This workflow looks for the pressure that brings the band gap of SiGe5N8 (Pm) to 2.9 eV, allowing a deviation of 0.1 eV, and answers the question with PBE calculations in VASP 6.6.1. The available settings are 0, 5, 10 and 20 GPa, and runs at any other setting are not possible.

The first run, at 0 GPa, gives 2.1 eV. With the starting setting at the edge of what is available and its result below the target, the search can only proceed in one direction. It moves to 5 GPa, where the calculation returns 2.4 eV. A straight line through the last two runs reaches the target at about 13.3 GPa. The nearest available setting is 10 GPa, which gives 2.6 eV. A linear estimate based on the last two runs gives about 17.5 GPa, and the run at the nearest available setting, 20 GPa, results in 2.9 eV. This meets the target within the allowed tolerance, and the search ends with four runs in total.